Finding the share of Ga replaced by B at which GaP (zinc blende) reaches a target lattice parameter a

Using Quantum ESPRESSO 7.5 at the PBE level, I search for the share of Ga replaced by B that brings the lattice parameter a of GaP (zinc blende) to 5.297 Å, with a tolerance of 0.050 Å. The settings available to me were 0, 25, 75 and 100 %, and I have no results in between.

A first calculation at 75 % results in 4.801 Å. Since the result is too low and one run does not indicate the direction, I add a run at 100 %, which gives 4.546 Å. The last two runs, joined by a straight line, put the target at roughly 26 %. At 25 %, the nearest available setting, I find 5.270 Å. The result agrees with 5.297 Å within the tolerance, which concluded the search. In total I made three runs.